Tuning the lattice parameter a of ZnGa6SiN8 (Pm) through the pressure

The question here is at which pressure the lattice parameter a of ZnGa6SiN8 (Pm) comes to 5.4250 Å, to within 0.0050 Å. Calculations with PBEsol in VASP 6.6.1 are used to find it. Calculations can be run only at the settings 0, 3, 6, 9 and 12 GPa.

Our starting point is 0 GPa. There the result is 5.5045 Å.

We know that pressure usually shortens the lattice parameters. With the current value too high, this points to 6 GPa as the next setting, and the run there gives 5.4502 Å.

If we draw a straight line through the last two results, it meets the target near 8.8 GPa. We therefore run at 9 GPa, the closest available setting, and obtain 5.4256 Å.

This value is close enough to the target, so the search is finished.